Screening films with (110) faces for a desired ionisation energy

Calculations with PBEsol in VASP are made for one candidate after another, to find which of 13 films with (110) faces has an ionisation energy of 6.1 eV within 0.1 eV. The structures used were those relaxed previously with PBE, a separate method. The band gap of every candidate is known from previous calculations and is tabulated as follows.

<table>
<tr><th>candidate</th><th>crystal structure</th><th>film</th><th>band gap (eV)</th></tr>
<tr><td>AlAs(110)</td><td>zinc blende</td><td>22.3 Å</td><td>0.917</td></tr>
<tr><td>Li5I3Br2(110)</td><td>–</td><td>11 Å, Br at the surface</td><td>3.266</td></tr>
<tr><td>SiC(110)</td><td>zinc blende</td><td>15.5 Å, H-capped</td><td>1.565</td></tr>
<tr><td>InSb(110)</td><td>–</td><td>9 Å, Sb at the surface</td><td>0.695</td></tr>
<tr><td>Ge(110)</td><td>diamond</td><td>10.2 Å, H-capped</td><td>0.537</td></tr>
<tr><td>CsCl(110)</td><td>rock salt</td><td>12.5 Å</td><td>4.125</td></tr>
<tr><td>RbNaTiF6(110)</td><td>F-43m</td><td>12.0 Å</td><td>4.282</td></tr>
<tr><td>GaAs(110)</td><td>zinc blende</td><td>22.4 Å</td><td>0.497</td></tr>
<tr><td>CaHF(110)</td><td>half-Heusler</td><td>7.7 Å</td><td>4.016</td></tr>
<tr><td>AlP(110)</td><td>zinc blende</td><td>3.9 Å</td><td>2.232</td></tr>
<tr><td>SiO2(110)</td><td>C222_1</td><td>8.8 Å</td><td>2.538</td></tr>
<tr><td>In5Sb3P2(110)</td><td>–</td><td>12 Å, P at the surface</td><td>0.249</td></tr>
<tr><td>InBi(110)</td><td>zinc blende</td><td>9.7 Å</td><td>0.164</td></tr>
</table>

Earlier results for films with (110) faces show that those with a larger band gap mostly have a higher ionisation energy. This guides the choice of candidates.

First, SiO2(110) is calculated, giving 7.2 eV.

As the value is above the target, AlAs(110) is tried next, having a smaller band gap (0.917 eV). It yields 5.3 eV.

Drawing a straight line through the two latest results gives a band gap of about 1.600 eV. SiC(110), with 1.565 eV, is closest among those left and yields 5.0 eV.

With SiC(110), the value moved the wrong way, despite the guide. The band gap does not account for everything, and further candidates are calculated. Since the result is too low, AlP(110) is chosen next for its larger band gap of 2.232 eV. The result is 6.1 eV.

The crystal therefore meets the requirement, and the search stops after four runs.